Which biaxial strain in the (0001) plane gives Ba2H3NO6 (P-62m) a volume per atom of 13.106 Å³, within 0.030 Å³? This is determined with PBEsol in VASP 6.6.1. No settings other than 0, +1.2, +2.4 and +3.6 % are available for runs.

First run at 0 %: 12.879 Å³. So far the result is too low, and because stretching a crystal usually gives it more volume, the search moves to +2.4 %: 13.310 Å³. Taking the last two runs as a straight line, the target falls at about +1.3 %. The closest setting available, +1.2 %, yields 13.092 Å³. This is within the tolerance. The search is complete after three runs.